Among 13 crystals of space group P-3m1 that contain ruthenium, we look for a product of resistivity and mean free path of 10.537 ×10⁻¹⁶ Ω m², allowing 0.300 ×10⁻¹⁶ Ω m². Candidates are calculated one after another with PBEsol in the unnamed code.

Earlier calculations provide the following volumes per atom for the candidates.

```
candidate	volume per atom (Å³)
Al3NiRu2	12.7
TiTa2Ru3	15.1
IrRu	13.7
Ti2RuC2N	9.6
TiAl2Ru3	13.5
Ru3Si2	13.7
RhRu	13.4
Al2CuRu3	12.9
RuMo	14.4
Zr2RuN3	10.9
TiNb2Ru3	15.0
AlCu2Ru	12.7
Al3Ni2Ru	12.3
```

We are guided by a trend from earlier results for crystals of space group P-3m1 that contain ruthenium: a larger volume per atom mostly comes with a smaller product of resistivity and mean free path.

Our first calculation, for Ti2RuC2N, yields 11.338 ×10⁻¹⁶ Ω m². The result is above the target. Next is Zr2RuN3, with a larger volume per atom of 10.9 Å³, giving 12.440 ×10⁻¹⁶ Ω m². The result for Zr2RuN3 breaks the rule of thumb, a reminder that the volume per atom is not the only factor. The search continues. To bring the value down, the search moves to a larger volume per atom and takes Al3Ni2Ru (12.3 Å³), which gives 10.626 ×10⁻¹⁶ Ω m². That matches the target of 10.537 ×10⁻¹⁶ Ω m², so this is the crystal sought.